**The lattice parameter a of CoNiSi4 (P4/mmm) as a function of pressure**

We want to find the pressure at which the lattice parameter a of CoNiSi4 (P4/mmm) comes to 3.7283 Å, to within 0.0020 Å, and use LDA calculations in CP2K 2026.2 for this purpose. The calculations can only be run at the following settings: 0, 1.5, 3 and 6 GPa.

The search begins at 0 GPa, where the value is 3.7417 Å. As pressure usually shortens the lattice parameters, and the present value is too high, the search moves towards 1.5 GPa. With this setting we obtain 3.7325 Å.

The change was in the right direction, yet too small. Going further, to 3 GPa, gives 3.7229 Å. The settings 1.5 GPa and 3 GPa are neighbours in the available range, and the target of 3.7283 Å lies between their results, yet neither result falls within the tolerance. The closer of the two is 1.5 GPa, with 3.7325 Å. A straight line between the two results reaches the target at about 2.2 GPa.

All of the runs discussed so far are collected in the following table in the order they were carried out.

| pressure (GPa) | a (Å) |
|---|---|
| 0 | 3.7417 |
| 1.5 | 3.7325 |
| 3 | 3.7229 |